Out of 11 crystals that contain indium, one with a density of 3.66 g/cm³ is sought, within 0.10 g/cm³. Each candidate is calculated in turn with PBE in the unnamed plane-wave code.

The candidates and their known mean atomic masses are as follows.

```
candidate          mean atomic mass (u)
InF (zinc blende)                 66.91
InAs (P6_222)                     94.87
In2Ge (I4/mmm)                   100.76
In5O (P6/mmm)                     98.35
In5Sb3As2 (P2/m)                 108.92
In3SbTe2 (P6/mmm)                120.24
InWTe4 (P4/mmm)                  134.84
Al5InAs6 (P3m1)                   58.27
In5Sb3As2 (Pmm2)                 108.92
CaInH3 (P6_3/mmc)                 31.58
GaInAs2 (P-4m2)                   83.60
```

In crystals that contain indium, as earlier results show, the density mostly rises with the mean atomic mass: a higher mean atomic mass goes with a higher density. This guides the search.

The search starts with In3SbTe2, which gives 5.92 g/cm³. Too high. The search moves to a lower mean atomic mass and takes Al5InAs6 (58.27 u). Its result is 3.96 g/cm³. That is too high, so the next candidate has a lower mean atomic mass: CaInH3, with 31.58 u. It gives 3.72 g/cm³. This crystal is the one that was looked for, and the search ends after three runs.